CaMg2CdSe4 (Cm): the biaxial strain in the (001) plane required for a specified minimum direct gap

We searched for the biaxial strain in the (001) plane that brought the minimum direct gap of CaMg2CdSe4 (Cm) to 1.77 eV, within 0.01 eV, using PBE+D3(BJ) calculations performed with GPAW. Prior to these calculations, the structures were relaxed with r2SCAN. The grid of settings comprised 0, +1, +2 and +3 % only.

At +2 %, the initial calculation yielded 1.86 eV. A second run was needed to determine the direction, because the value was too high. At +1 % it gave 1.94 eV. According to a linear estimate based on the last two runs, the target lay at about +3.1 %. The next run was therefore made at +3 %, giving 1.77 eV. With this result inside the tolerance, the search ended.